Among 12 crystals of space group I-42m, we are looking for a density of 3.24 g/cm³, within 0.20 g/cm³, calculating one candidate after another with PET-OMAD-S in UPET.

The mean atomic mass is already known for every candidate and is listed below.

```
candidate    mean atomic mass (u)
Ga4SbAsP2                   67.19
SiGe5Sn2                    78.58
LiZn2InSe4                  71.05
MgAg2SnTe4                 108.64
B4Sb3As                     60.43
ZnCu2GeSe4                  72.62
CdAg2SiSe4                  84.01
Na4Mg3ZnAs4                 44.16
Mg2AlCuSe4                  56.88
ZnCu2SiTe4                  91.37
Hf4Si3GeS4                  83.26
CaRu4Sn6                   105.15
```

In earlier results for crystals of space group I-42m, those with a higher mean atomic mass have tended to show a higher density, and we use that to choose the next candidate.

The first candidate is B4Sb3As, and it gives 6.02 g/cm³. To bring the value down to the target, we chose a crystal with a lower mean atomic mass, namely Na4Mg3ZnAs4 at 44.16 u. The result is 3.33 g/cm³. This is the one we were looking for, found after two runs.